## Finding the biaxial strain in the (0001) plane at which AlNi (R-3m) reaches a target mean nearest-neighbour distance

We look for the biaxial strain in the (0001) plane at which AlNi (R-3m) has a mean nearest-neighbour distance of 2.4854 Å. A difference of 0.0005 Å is allowed. The runs use PBEsol in Quantum ESPRESSO. The choice is limited to 0, +1.5, +3 and +4.5 %. A run at a setting in between is not possible.

The first run, at 0 %, gives 2.4821 Å.

From physics we know that stretching a crystal usually moves its atoms apart. The current value is too low, so we move to +3 %. The result is 2.4894 Å.

A linear estimate puts the target at about +1.4 %. We choose the nearest setting, +1.5 %. The run gives 2.4851 Å.

That is within the tolerance, so the search stops here.

Each run is shown below, in the order in which it was made.

| strain (%) | mean nearest-neighbour distance (Å) |
|---|---|
| 0 | 2.4821 |
| 3 | 2.4894 |
| 1.5 | 2.4851 |